To determine at which biaxial strain in the (0001) plane the band gap of W2Mo2Se5S3 (P3m1) comes to 0.884 eV (within 0.010 eV), we performed a series of GLLB-SC calculations with GPAW 26.7.0. Structural relaxation preceded these calculations and was done with PBE+D3(BJ). Runs can be carried out only at -1.6, -0.8, 0, +0.8 and +1.6 %, with no intermediate settings.

A first calculation at 0 % gives a value of 0.845 eV. As the value falls short of the target and one run alone gives no indication of direction, we tried -1.6 % next and obtained 0.912 eV.

A straight line through the last two runs reaches the target at about -0.93 %. The nearest available setting is -0.8 %, which gives 0.877 eV. This agrees with the target of 0.884 eV within the tolerance, and the search therefore ends here.